Finding the strain along [010] under uniaxial stress that gives Mg4Cd3O7 (Imm2) the wanted uniaxial stress

For Mg4Cd3O7 (Imm2), the aim was to find the strain along [010] under uniaxial stress at which the uniaxial stress reaches −0.409 GPa, to within 0.090 GPa. The calculations were made with PBEsol in VASP. Only the settings -1, -0.5, +0.5 and +1 % can be run, and no values in between.

The starting point was −1 %, where the result was −0.943 GPa. It is known that more stretching needs more tensile stress. As the value was too low, the next run used +0.5 %, and the result was 0.448 GPa. Drawing a straight line through the last two results, one arrives at about −0.42 %. The closest setting available is −0.5 %, and it gave −0.463 GPa. With this result the target is met within the tolerance, after three runs.